For MgTe (P6_3/mmc), the aim is a lattice parameter a of 4.5954 Å within 0.0100 Å. The pressure is varied, and each setting is calculated with LDA in GPAW. The calculations are restricted to the following settings: 0, 2, 4, 6 and 8 GPa.

A first calculation at 0 GPa gives a value of 4.8021 Å. With the value too high, the choice of the next setting follows from the fact that pressure usually shortens the lattice parameters. Accordingly, 2 GPa is tried next, and it yields 4.7391 Å.

Based on a linear estimate through the last two runs, the target should lie at about 6.6 GPa. At 6 GPa, the nearest available setting, the result is 4.6372 Å. From a straight line through the latest two values, the target falls at roughly 7.6 GPa. Running the nearest setting, 8 GPa, gives 4.5948 Å. The result is close enough to the target of 4.5954 Å, and the search stops after four runs.